This search targets a longitudinal speed of sound of 6.5 km/s (within 0.1 km/s) among 10 crystals that contain germanium. I calculate candidates one by one with MACE-MPA-0 in MACE 0.3.16.

I start from the volume per atom values of the candidates, known from earlier calculations and collected in the following table.

| candidate | structure | volume per atom (Å³) |
|---|---|---|
| Ga2Ge | I4/mcm | 19.9 |
| CoNi3SiGe | P3m1 | 11.3 |
| Si4Ge3SnPb3C5 | Pm | 18.0 |
| Mg2ZnGeO4 | P4/mmm | 11.0 |
| SrGe2PbO6 | Fm-3m | 11.8 |
| Nb3Co3Si2Ge | P-6 | 13.8 |
| Fe8Si7Ge | R3 | 11.0 |
| Pt3RuSi3Ge | R3 | 14.4 |
| Zn2SiGeN4 | Pc | 11.2 |
| Ge2SnPbSe4 | P4/mmm | 26.0 |

Among crystals that contain germanium, a larger volume per atom has mostly gone with a lower longitudinal speed of sound in earlier results, and I rely on this to choose among the candidates.

I begin with Ga2Ge and find a longitudinal speed of sound of 3.3 km/s.

The result falls short of the target. I therefore choose Mg2ZnGeO4, whose volume per atom is smaller at 11.0 Å³, and obtain 6.5 km/s.

This crystal matches the target of 6.5 km/s within the tolerance, so it is the one I was looking for. The search took two runs.